Using VASP 6.6.1 with r2SCAN+D3(BJ), we calculate the maximum zone-centre phonon frequency without LO shift of 10 crystals of space group P-3m1 one by one until one comes to 593.47 cm⁻¹, within 30.00 cm⁻¹. The table lists the mean nearest-neighbour distance for each candidate, taken from earlier calculations.

```
candidate    mean nearest-neighbour distance (Å)
Ga2SeS                                      2.39
ZrSnTe4                                     2.92
BeS                                         2.08
Mg2Al2Te2S3                                 2.42
SiH                                         1.49
BS                                          1.82
Mg2Ga2Te2S3                                 2.43
Mg3P2                                       2.56
BTe                                         1.99
HfSnSe4                                     2.69
```

Candidates are chosen using a trend seen in earlier results for crystals of space group P-3m1. Those with a larger mean nearest-neighbour distance mostly show a lower maximum zone-centre phonon frequency without LO shift.

The calculation for BS, the first candidate, yields a maximum zone-centre phonon frequency without LO shift of 1049.22 cm⁻¹. The result exceeds the target. We move to a larger mean nearest-neighbour distance and take BeS (2.08 Å), which yields 593.00 cm⁻¹. That meets the target of 593.47 cm⁻¹ within the tolerance. The search ends here, after two runs.